For Al3GaAs2P2 (Pm) we set out to find the biaxial strain in the (001) plane at which its density reaches 3.50 g/cm³, within 0.01 g/cm³, by calculation with GFN1-xTB in tblite. The set of settings we were able to run comprises -1, 0, +1 and +2 % and nothing else.

Our starting point was 0 %, where the calculation gave 3.45 g/cm³. Since stretching a crystal usually lowers its density, and the value found so far was too low, the search shifted to −1 %, where the result was 3.50 g/cm³. This brought the search to an end after two runs: the setting −1 % gives 3.50 g/cm³, as close to 3.50 g/cm³ as required.